Using r2SCAN in VASP, we searched for the strain along [0001] under uniaxial stress at which the band gap of InCuO2 (R-3m) came to 0.795 eV, within 0.009 eV. The only settings at which runs could be carried out were -3, -2, -1 and 0 %.

The search began at 0 %, with a result of 0.667 eV. The value from the first run was too low, and that run had been made at one end of the range of settings. This left only settings on one side, and of these -1 % was run next, giving 0.729 eV. The last two runs, joined by a straight line, pointed to about -2.1 %. Since the nearest available setting was -2 %, the run was made there. It gave 0.789 eV. This result was close enough to the target of 0.795 eV, and the search was stopped after three runs.